Goal: find which of 15 crystals that contain germanium has a volume per atom of 11.235 Å³, within 0.700 Å³. We calculate the volume per atom one candidate at a time with PET-OMat-S in UPET.

The candidates with their known mean atomic mass:

| candidate | mean atomic mass (u) |
|---|---|
| ScTaPd2Ge2 (R3m) | 97.33 |
| LaCeFe2Ge2 (P4mm) | 89.33 |
| NiPdGe (Pmn2_1) | 79.25 |
| Si9Ge2Sn3 (R3m) | 53.87 |
| Pd3Pt2IrGe3 (Pm) | 124.39 |
| Ag2HgGeTe3Se (Cm) | 118.84 |
| Si2Ge7Sn3 (Cm) | 76.73 |
| HfW2GeO10 (Pmm2) | 55.63 |
| ZrSi2GeO8 (C2/m) | 29.00 |
| SiGe2Sn3 (P3m1) | 88.25 |
| Ge9Sn (Imm2) | 77.24 |
| ZrTi2NbSi6Ge2 (C2) | 49.47 |
| GeSiC2 (Cm) | 31.18 |
| CuGe2Te2Se (Imm2) | 90.50 |
| Ti2SiGe (P-6m2) | 49.11 |

Earlier results for crystals that contain germanium show that those with a higher mean atomic mass mostly have a larger volume per atom, which helps pick the next candidate.

Run 1 is ScTaPd2Ge2, and the volume per atom comes out as 18.761 Å³. The last result is above the target, so the search moves to a lower mean atomic mass. HfW2GeO10, with 55.63 u, gives 13.088 Å³. The linear estimate points to a mean atomic mass of about 42.01 u. Closest among the rest is Ti2SiGe, with 49.11 u. Result: 17.587 Å³. Not what the rule of thumb predicted: Ti2SiGe is further off. Mean atomic mass isn't everything here. On to the next. Since the value exceeds the target, the next candidate is ZrSi2GeO8, whose mean atomic mass is lower at 29.00 u. Its result is 9.662 Å³. A straight line through the last two results puts the target at a mean atomic mass of about 32.99 u. Of those left, GeSiC2 (31.18 u) is closest, and it gives 11.318 Å³. So this crystal is the one the search was after. Done after five runs.